Si (Cmcm): locating a target volume per atom as a function of biaxial strain in the (001) plane

A target volume per atom of 21.30 Å³ for Si (Cmcm), within 0.03 Å³, is approached by varying the biaxial strain in the (001) plane, with each run computed using PET-OMat-S in UPET. No settings other than -2.25, -1.5, -0.75 and 0 % were available for the calculations.

The search is started at 0 %, where 22.01 Å³ is obtained.

The value obtained so far was too high. Since stretching a crystal usually gives it more volume, the search was moved to -0.75 %, where 21.77 Å³ was obtained.

From a straight line through the two most recent results, the target is expected at about -2.22 %. At -2.25 %, the nearest available setting, 21.32 Å³ is obtained.

The tolerance is therefore satisfied, and the search was completed after three runs.